The goal is an electron affinity of 3.5 eV, within 0.1 eV, and the candidates are 10 films with (11-20) faces. Calculations with r2SCAN in GPAW 26.7.0 are done for one candidate at a time.

The table below lists the band gap of every candidate, taken from earlier calculations.

<table>
<tr><th>candidate</th><th>crystal structure</th><th>film</th><th>band gap (eV)</th></tr>
<tr><td>GeTe(11-20)</td><td>R3m</td><td>8.4 Å</td><td>0.8</td></tr>
<tr><td>SiGe(11-20)</td><td>wurtzite</td><td>5.9 Å, H-capped</td><td>2.5</td></tr>
<tr><td>CaCd2P2(11-20)</td><td>P-3m1</td><td>8.6 Å</td><td>1.1</td></tr>
<tr><td>Rb2PdC2(11-20)</td><td>P-3m1</td><td>8.0 Å</td><td>1.0</td></tr>
<tr><td>Si3Sn(11-20)</td><td>P3m1</td><td>8.0 Å, H-capped</td><td>1.7</td></tr>
<tr><td>Si(11-20)</td><td>R-3</td><td>16.4 Å, H-capped</td><td>0.5</td></tr>
<tr><td>InAgSe2(11-20)</td><td>P3m1</td><td>8.6 Å</td><td>1.1</td></tr>
<tr><td>KYS2(11-20)</td><td>R-3m</td><td>8.1 Å</td><td>2.9</td></tr>
<tr><td>SrAlSnH(11-20)</td><td>P3m1</td><td>6.7 Å</td><td>0.2</td></tr>
<tr><td>LiCuS(11-20)</td><td>P6_3/mmc</td><td>7.8 Å</td><td>2.6</td></tr>
</table>

Earlier results for films with (11-20) faces show that those with a larger band gap mostly have a smaller electron affinity. This guides the choice of candidates.

We start with SrAlSnH(11-20), which gives 3.8 eV. That is too high. A candidate with a larger band gap is needed, so GeTe(11-20) (0.8 eV) comes next and gives 4.1 eV. For GeTe(11-20), the value moved away from the target rather than toward it. The band gap is therefore not all that counts, and the search goes on. Since the value is too high, the next choice is CaCd2P2(11-20), with a larger band gap of 1.1 eV. The result is 3.4 eV. That value is close enough to 3.5 eV, so this crystal is the one sought, found after three runs.